PET-OMat-S calculations in UPET 0.3.1 locate the biaxial strain in the (010) plane that gives TiTaSi4 (F222) an in-plane stress of 7.6 GPa, within 0.9 GPa. The available runs cover -2, -1, +1 and +2 % and no settings in between.

At −2 %, the first run yields −9.4 GPa. The current result is too low, and more stretching needs more tensile stress. The search therefore tries +1 % next and obtains 4.1 GPa. The linear estimate from the last two runs puts the target near +1.8 %. We run the closest setting, +2 %, and get 7.7 GPa. This is close enough to 7.6 GPa to meet the tolerance, so no further runs follow.